At which pressure does the band gap of Sr3Hf2SnO9 (P4/mmm) come to 4.139 eV, within 0.030 eV? We find out with r2SCAN in VASP. Only a fixed set of settings is available: 0, 2.5, 5 and 7.5 GPa.

At 0 GPa the calculation gives 3.777 eV.

With the first run placed at the extreme end of the range and its result too low, the search could only move in one direction. 5 GPa was therefore tried next, giving 4.120 eV. We are within the tolerance now, and the search stops after two runs.